We sought to identify which of 12 crystals of space group R3 has a minimum direct gap of 4.1 eV, to within 0.1 eV, by calculating the minimum direct gap of one candidate at a time with PBE in GPAW 26.7.0.

The formation energy of each candidate, as obtained in earlier calculations, appears in the table below.

\begin{tabular}{lr}
\hline
candidate & formation energy (eV/atom) \\
\hline
Fe2SnPbO6 & -1.2421 \\
Na2BiSbO6 & -1.3933 \\
LaFe2BiO6 & -1.7847 \\
AlNi2SbO6 & -1.4540 \\
Li2NbSbS6 & -0.6403 \\
Si3Sn & 0.1099 \\
HfZn2PbO6 & -1.7917 \\
Li2NbVS6 & -0.8502 \\
BaAl2SnO6 & -2.3627 \\
Ag5AuCl6 & -0.3790 \\
HfTiCd2O6 & -2.3023 \\
Ba3CaMg2B3O9F3 & -2.9611 \\
\hline
\end{tabular}

Earlier data for crystals of space group R3 suggest that the formation energy and the minimum direct gap vary in opposite directions: where the formation energy is higher, the minimum direct gap is mostly smaller. The choice of candidates followed this pattern.

For the first candidate, Ag5AuCl6, the calculation gave 1.0 eV. To raise the value, a candidate with a lower formation energy was selected. BaAl2SnO6, with -2.3627 eV/atom, gave 1.8 eV. With the result below the target, the search moved to Ba3CaMg2B3O9F3, whose formation energy is lower at -2.9611 eV/atom, and obtained 4.1 eV. As the value lies within the tolerance, this is the crystal sought, found after three runs.